The target is a band gap of 2.6 eV with a tolerance of 0.2 eV, among 13 films with (110) faces that contain oxygen. Calculations use LDA in VASP, one candidate at a time.

Each candidate's mean nearest-neighbour distance is already available from earlier calculations, as shown here.

```
candidate       crystal structure                     film  mean nearest-neighbour distance (Å)
ZrSiO4(110)              I4_1/amd                    4.6 Å                                1.722
SiO2(110)                  rutile                   14.7 Å                                1.734
Ti4SO7(110)                     –   13 Å, S at the surface                                1.931
Ti4SeO7(110)                    –  13 Å, Se at the surface                                1.946
LiInO(110)                 P4/mmm                    6.2 Å                                2.077
Ta2O5(110)                   Cmmm                    7.3 Å                                1.884
Si6SbN5O3(110)                  –  14 Å, Sb at the surface                                1.716
Si6PN5O3(110)                   –   14 Å, P at the surface                                1.687
MgZnO2(110)                P4/mmm                   10.5 Å                                2.088
Cd3CuO4(110)                    –  14 Å, Cu at the surface                                2.051
HfSiO4(110)              I4_1/amd                    4.6 Å                                1.719
Cd3NiO4(110)                    –  14 Å, Ni at the surface                                2.036
HfO2(110)                  rutile                   10.1 Å                                1.996
```

Earlier calculations on films with (110) faces that contain oxygen show mean nearest-neighbour distances and band gaps mostly moving in opposite directions: a larger mean nearest-neighbour distance tends to come with a smaller band gap. The search relies on this.

We begin with LiInO(110). Its band gap comes out as 0.0 eV.

This is too low, so the next candidate has a smaller mean nearest-neighbour distance: Ta2O5(110), at 1.884 Å. It gives 2.7 eV.

That matches the target of 2.6 eV, and the search among the crystals stops here.